Search among crystals of space group P3m1 for a target effective electron mass

This section searches 9 crystals of space group P3m1 for an effective electron mass of 0.296 mₑ ± 0.010 mₑ. Calculations use PBE in GPAW 26.7.0, one candidate at a time. Structure relaxation was carried out with PBEsol prior to the calculations reported here.

For each candidate, the band gap from earlier calculations is listed below.

| candidate | band gap (eV) |
|---|---|
| HfSi3C4 | 0.94 |
| AlB2Sb2As | 0.70 |
| ZrSi3C4 | 0.54 |
| ScInB2N4 | 1.34 |
| BeCd3TeSe3 | 0.92 |
| Si4SnC5 | 0.60 |
| TiSi3C4 | 1.10 |
| TiSi4C5 | 1.08 |
| AlGa2As2P | 1.05 |

For crystals of space group P3m1, earlier results indicate that the effective electron mass is mostly larger where the band gap is larger. Candidates are selected accordingly.

TiSi4C5 is calculated first. Result: 1.127 mₑ. Above target. A candidate with a smaller band gap is taken: ZrSi3C4, band gap = 0.54 eV, giving 0.243 mₑ. Linear estimate from the last two results: band gap ≈ 0.57 eV. Nearest remaining candidate: Si4SnC5 (0.60 eV), result 0.348 mₑ. The search ended without a match. Based on the results so far and the rule that guided the search, the wanted crystal should have a band gap between 0.54 eV and 0.60 eV. None of the untried candidates lies in that range. The closest result was that of Si4SnC5, at 0.348 mₑ.